# Progress report: biaxial strain in the (001) plane and the density of ZnTe (zinc blende)

This part concerns ZnTe (zinc blende). Using r2SCAN calculations in GPAW 26.7.0, I search for the biaxial strain in the (001) plane at which its density is 5.587 g/cm³, give or take 0.010 g/cm³. I have set up calculations at -1.5, 0, +1.5 and +3 % only. Settings between these values are not possible.

I started at 0 %, which gives 5.657 g/cm³. The value so far was too high. Since stretching a crystal usually lowers its density, I moved to +1.5 %, on the side this points to, and obtained 5.581 g/cm³. This is within the tolerance, so I stopped the search after two runs.